Adjusting biaxial strain in the (0001) plane to reach a chosen strain normal to the plane in HfW3C2 (P6_3/mmc)

The task was to determine at which biaxial strain in the (0001) plane HfW3C2 (P6_3/mmc) has a strain normal to the plane of −1.037 % to within 0.200 %. I answered it with PET-OMAD-S runs in UPET 0.3.1. Calculations can be carried out at -2, -1, +1 and +2 % and at no other setting.

The first run, at −2 %, gave 2.158 %. The last value was too high. Because a crystal that is stretched in a plane usually gets thinner across it, I chose −1 % for the next run, and it gave 1.066 %.

From a straight line through the last two runs I expected the target near +0.9 %. The run at +1 %, the nearest setting, gave −1.006 %. The result lies within the tolerance of the target, so no further runs are needed.